Screening crystals of four elements for a specified volume per atom

We look among 8 crystals of four elements for one whose volume per atom equals 15.531 Å³ to within 0.500 Å³. Each candidate in turn receives a PBE calculation in VASP.

We know the mean atomic mass of all candidates in advance, as the table below shows.

| candidate | structure | mean atomic mass (u) |
|---|---|---|
| SmTiSO2 | P4/mmm | 52 |
| HfTiPb2S6 | Pmm2 | 83 |
| ZnFeNiAg | Pmm2 | 72 |
| Cs2SnPbI6 | P4/m | 135 |
| VAlAg4O6 | F222 | 50 |
| SrCaCu2Sb2 | P-3m1 | 83 |
| GeSnCO | P3m1 | 55 |
| La2MnAl2Rh | P2_1/m | 82 |

Earlier calculations on crystals of four elements reveal a trend: the crystals with a higher mean atomic mass mostly show a larger volume per atom as well. The search follows this trend.

The first candidate is Cs2SnPbI6, and its volume per atom comes out as 49.939 Å³. We are above the target and move to GeSnCO, whose mean atomic mass of 55 u is lower. This gives 16.006 Å³. With this crystal the search reaches its goal. It takes two runs in all.